For Cd4TeSe3 (Cm), we need the share of Te replaced by S at which its lattice parameter a comes to 15.81 Å within 0.02 Å. We find it with PBEsol runs in SIESTA. We can run at 0, 33.3, 66.7 and 100 % only.

Starting at 0 %, the calculation yields 16.27 Å. Starting from an extreme setting left just one direction open once the first value proved too high. Next in line is 33.3 %, which yields 16.12 Å. The step went the right way but not far enough, so we go on to 100 %. It gives 15.82 Å. This lies within the tolerance of the target, so the search ends after three runs.